# Finding a crystal with a given minimum direct gap among crystals that contain gallium

Suppose we want a crystal with a minimum direct gap of 0.50 eV, give or take 0.10 eV, among 13 crystals that contain gallium. We calculate the minimum direct gap of the candidates one by one with PBEsol, using FLEUR. Before these calculations, the structures had been relaxed with another method, r2SCAN.

The mean atomic mass is already known for every candidate and is listed in the table below.

```json
[
  {"candidate": "GaAlN2", "structure": "Pca2_1", "mean atomic mass (u)": 31.18},
  {"candidate": "ScGaO3", "structure": "Pnma", "mean atomic mass (u)": 32.54},
  {"candidate": "AlGaInN3", "structure": "Imm2", "mean atomic mass (u)": 42.26},
  {"candidate": "ZnGa2GeN4", "structure": "I-42m", "mean atomic mass (u)": 41.69},
  {"candidate": "Ga3Os", "structure": "P4_2/mnm", "mean atomic mass (u)": 99.85},
  {"candidate": "AlGa2Sb3", "structure": "P3m1", "mean atomic mass (u)": 88.62},
  {"candidate": "ScGaO3", "structure": "P6_3/mmc", "mean atomic mass (u)": 32.54},
  {"candidate": "Al2GaSb2As", "structure": "Imm2", "mean atomic mass (u)": 73.69},
  {"candidate": "Ga2Te5", "structure": "I4/m", "mean atomic mass (u)": 111.06},
  {"candidate": "NbGaO4", "structure": "I-4m2", "mean atomic mass (u)": 37.77},
  {"candidate": "Ga2InN3", "structure": "P6_3mc", "mean atomic mass (u)": 49.38},
  {"candidate": "TiGaAu", "structure": "half-Heusler", "mean atomic mass (u)": 104.85},
  {"candidate": "Ba2TaGaO6", "structure": "Fm-3m", "mean atomic mass (u)": 62.13}
]
```

Our choice was guided by earlier results for crystals that contain gallium, which show that those with a higher mean atomic mass mostly have a smaller minimum direct gap.

The calculation for GaAlN2, the first candidate, gives 2.98 eV. Since we are above the target, we look for a higher mean atomic mass. For AlGa2Sb3 it is 88.62 u, and the result is 0.18 eV. From a linear estimate based on the last two results, a mean atomic mass of about 82.06 u should reach the target. The best match left is Al2GaSb2As, at 73.69 u, which gives 0.48 eV. This crystal fulfils the target of 0.50 eV. It is the one we were looking for, found after three runs.